Our aim was to locate the pressure at which Mg2AsBr (R3m) has a maximum zone-centre phonon frequency without LO shift of 342.65 cm⁻¹, allowing a deviation of 2.00 cm⁻¹, and we did this through a series of PBE calculations in GPAW 26.7.0. Our runs are restricted to 0, 2, 4, 6 and 8 GPa, which means any answer must come from among these points.

Our starting point was 0 GPa, where the calculation gave 332.86 cm⁻¹. After the first run, made at an extreme of the range, came out too low, the direction of the search was fixed, and the following run at 4 GPa produced 355.22 cm⁻¹. Following a straight line through the previous two results, we expected to meet the target at about 1.8 GPa. The closest available setting, 2 GPa, gave 342.30 cm⁻¹. That is close enough to the target of 342.65 cm⁻¹, and no further runs were needed.